# Target volume per atom of Li2O (antifluorite) by varying the biaxial strain in the (001) plane

We searched for the biaxial strain in the (001) plane that brings the volume per atom of Li2O (antifluorite) to 8.16 Å³ within 0.01 Å³, using rigid-ion Morse in LAMMPS. We can run at -3, -2, -1 and 0 % and at no other setting.

The run at -3 % comes first and gives 8.01 Å³. The value so far is too low. Since stretching a crystal usually gives it more volume, the next setting is -1 %, which gives 8.16 Å³. That is within tolerance, so no further run is needed. The search took two runs.